Reaching a target strain normal to the plane in HfTiPb2O6 (Pmm2) by varying the biaxial strain in the (001) plane

The aim is to find the biaxial strain in the (001) plane at which the strain normal to the plane of HfTiPb2O6 (Pmm2) reaches 3.892 %, within 0.300 %. Calculations with PBE in GPAW 26.7.0 are used to answer this. Runs can be performed at -1.6, -0.8, +0.8 and +1.6 %, and at no settings in between.

At +1.6 %, the first calculation gives a value of -2.073 %.

At this point the result is too low. It is known that a crystal that is stretched in a plane usually gets thinner across it. This points the search toward +0.8 %, where the value is -1.168 %.

The result moved toward the target without reaching it, and we continue to -1.6 %, which yields 3.796 %.

The result lies within the tolerance, and the search is complete after three runs.